The task: find the biaxial strain in the (0001) plane at which V2AlC (P6_3/mmc) has a density of 4.973 g/cm³, give or take 0.010 g/cm³. Calculations with PBE, run in SIESTA, will answer it. You cannot pick any value you like here. Runs are possible at -2, -1, 0, +1 and +2 %, and at no other settings.

The first calculation, at 0 %, gives 4.829 g/cm³. So far the value is too low. Since stretching a crystal usually lowers its density, the next setting should lie on the side this points to, so we try -2 %. It gives 4.968 g/cm³. Since this lies within the tolerance, no further runs are needed.